At which biaxial strain in the (0001) plane does the strain normal to the plane of Si5Ge9 (R3m) come to 0.6 %, give or take 0.1 %? We answer this with PBE runs in CP2K. The available settings are limited to -1.6, -0.8, +0.8 and +1.6 %, and the answer must be sought among these.

First run at -0.8 %: 0.3 %. The value so far is too low. Since a crystal that is stretched in a plane usually gets thinner across it, the next run uses -1.6 %, which gives 0.6 %. This falls within the tolerance of the target, and the search ends after two runs.